The target is a minimum direct gap of 0.45 eV for Rb3Sb (P6_3/mmc), within 0.01 eV. The setting to vary is biaxial strain in the (0001) plane. Each run uses rSCAN in VASP 6.6.1. These calculations used fixed structures. They had been relaxed earlier with PBEsol. The settings at which a calculation may be performed are restricted to -2.4, -1.2, 0, +1.2 and +2.4 %.

At 0 %, the first run yields 0.54 eV.

The value is too high. With one run, the direction is open. A second run at +2.4 % yields 0.45 eV. This is within the tolerance. The search ends here.